**W2SO9 (Cmmm): adjusting pressure to reach a chosen volume per atom**

We want to find the pressure at which the volume per atom of W2SO9 (Cmmm) reaches 13.18 Å³, within 0.02 Å³. To answer this, we run calculations with PBE in VASP. The calculations are possible at 0, 1.5, 3 and 6 GPa and at no other setting.

We begin with a run at 6 GPa, which gives 12.98 Å³.

So far the result is too low. We know that pressure lowers the volume per atom. This points to 3 GPa, which yields 13.18 Å³.

With 13.18 Å³ at 3 GPa, the search reaches its target. It needs two runs.